GeS (single layer): finding the biaxial strain in its plane that gives the wanted minimum direct gap

At what biaxial strain in its plane does the minimum direct gap of GeS (single layer) reach 2.481 eV, within 0.010 eV? We answer this with GLLB-SC calculations in GPAW. The crystal structures were relaxed beforehand with a different method, PBEsol. Pick from 0, +0.5, +1 and +1.5 %. Those are the only settings we can run.

Our first setting is 0 %. It gives 2.402 eV. Since the first setting was at the end of the list and gave a value that is too low, the remaining settings all lie on one side. We take +0.5 %. The result is 2.479 eV. That falls within the tolerance. We are done after two runs.